**Volume per atom of YCuO2 (P6_3/mmc) as a function of biaxial strain in the (0001) plane**

At which biaxial strain in the (0001) plane does the volume per atom of YCuO2 (P6_3/mmc) reach 15.217 Å³, within 0.020 Å³? Calculations with r2SCAN in the unnamed plane-wave code answer this. Calculations can be done for -1, -0.5, 0, +0.5 and +1 % and for no other setting.

A run at 0 % comes first. It gives 15.309 Å³.

The value so far is too high. We know that stretching a crystal usually gives it more volume. This points to -0.5 % as the next setting. It gives 15.205 Å³. The tolerance is met, so the search ends. It took two runs in total.